**Which of the crystals of space group P4/mmm has the wanted volume per atom**

Among 13 crystals of space group P4/mmm, the aim is one with a volume per atom of 23.61 Å³, within 0.50 Å³. Candidates are calculated one after another with SCAN in VASP.

Each candidate's mean atomic mass is known beforehand and listed here.

```
candidate	mean atomic mass (u)
SrTi2PbO6	48.65
AuPdSn4	129.71
BaGe2PbO6	58.58
Ca2HfTiO6	40.25
TaCo2Ru	99.97
TiGa	58.80
Sr2HfTiO6	49.76
NiPt	126.89
HfInN2	80.33
TlAuBi2	204.83
Ba2HfTiO6	59.70
AlIn	70.90
SrAuO2	79.15
```

Earlier results for crystals of space group P4/mmm show that those with a higher mean atomic mass mostly have a larger volume per atom. I used this to choose the candidates. I started with Sr2HfTiO6. Its volume per atom comes out as 12.87 Å³. Too low. I moved to a higher mean atomic mass with AuPdSn4 (129.71 u), which gives 23.33 Å³. This is the crystal in question. The search is finished after two runs.